# Determination of the biaxial strain in the (0001) plane that yields a prescribed minimum direct gap in Sc4Al3N7 (R-3m)

A sequence of runs with LAK in VASP is carried out to identify the biaxial strain in the (0001) plane at which the minimum direct gap of Sc4Al3N7 (R-3m) equals 2.248 eV within 0.030 eV. The calculations were carried out on structures that had already been relaxed with r2SCAN. The settings considered here are restricted to -4.5, -3, -1.5 and 0 %.

The search is begun at 0 %, where 2.299 eV is found. The first calculation used the setting at one end of the range and gave a value above the target. The search was accordingly restricted to the remaining side, where -1.5 % yielded 2.165 eV. Between the neighbouring settings -1.5 % and 0 %, the computed values pass the target of 2.248 eV, but neither is within the tolerance. The smallest deviation is found for 0 %, at 2.299 eV. Interpolating linearly between the two gives an estimate of about -0.6 % for the target.